**Picking a crystal with a set formation energy from crystals that contain indium**

Which of these 10 crystals that contain indium has a formation energy of -0.1036 eV/atom, give or take 0.0200 eV/atom? One candidate at a time, PBE calculations in CP2K 2026.2 answer that. For each candidate, the mean nearest-neighbour distance is available from earlier calculations:

| candidate | mean nearest-neighbour distance (Å) |
|---|---|
| Al2InSb3 (I-4m2) | 2.735 |
| Al2GaIn3Sb4As2 (Cm) | 2.642 |
| TaInSn2O6 (P4/mmm) | 2.165 |
| In2Ni (I4/mcm) | 2.760 |
| In2Bi (cubic Laves) | 3.349 |
| InAs (rock salt) | 2.884 |
| GaInS3 (R3c) | 2.425 |
| Al2In5As6P (Imm2) | 2.600 |
| CuInS2 (I-42d) | 2.384 |
| Ga3In3Sb5As (Cm) | 2.684 |

Earlier results for crystals that contain indium show that those with a larger mean nearest-neighbour distance mostly have a higher formation energy, which helps guide the choice.

I began with GaInS3 and got a formation energy of -0.5254 eV/atom. Since the result is below the target, I picked Ga3In3Sb5As, with a larger mean nearest-neighbour distance of 2.684 Å, and got -0.1683 eV/atom. Drawing a straight line through the last two points, the target sits near a mean nearest-neighbour distance of 2.731 Å. The closest remaining candidate is Al2InSb3 at 2.735 Å, which gives -0.1616 eV/atom. With the last result too low, In2Ni follows (mean nearest-neighbour distance 2.760 Å, which is larger), and it gives -0.0958 eV/atom. Close enough: this is the crystal that was wanted.